I want the maximum zone-centre phonon frequency without LO shift of LiCoO2 (R-3m) to come to 595 cm⁻¹, within 1 cm⁻¹, and I search for the biaxial strain in the (11-20) plane that achieves this with PBEsol calculations in VASP 6.6.1. Runs are available at -1.5, -1, -0.5 and 0 % and at no other setting.

At 0 %, the first result is 587 cm⁻¹.

Because the first setting was already the last one available in its direction, a value that is too low leaves me with one side to search. I pick -0.5 % and obtain 591 cm⁻¹.

Drawing a straight line through the last two results, I expect the target near -1.00 %. I run the closest available setting, -1 %, and get 595 cm⁻¹.

Close enough: the search finishes here, after three runs in total.